This record addresses the following question: at which biaxial strain in the (001) plane does the mean nearest-neighbour distance of ZrNb3Si2Ge2 (Pmm2) reach 2.665 Å, within 0.003 Å? The answer is determined by calculations with PBEsol in VASP. Calculations are available only at the following settings: -1.6, -0.8, 0, +0.8 and +1.6 %.

The first run, at 0 %, gives 2.632 Å. As stretching a crystal usually moves its atoms apart, and the value obtained so far was too low, the search continued with +0.8 %. The result was 2.648 Å.

On a straight line through the last two results, the target lies at approximately +1.65 %. At +1.6 %, the closest available setting, the value is 2.665 Å. The result is close enough to 2.665 Å, so no further runs are needed. The search took three runs.